In this example we wanted to know at which strain along [11-20] under uniaxial stress the volume per atom of SiC (P6_3mc) reached 10.32 Å³, within 0.01 Å³. We answered this with PBEsol calculations in GPAW. We restricted ourselves to -2, -1, 0, +1 and +2 %, because no calculations could be carried out at any other setting.

As a starting point we chose 0 %. The result was 10.39 Å³. At this point the value was too high. We knew that stretching a crystal usually gives it more volume, so we chose −1 % as the next setting, on the side that this pointed to. It gave 10.32 Å³. Since this was close enough to the target of 10.32 Å³, no further runs were needed.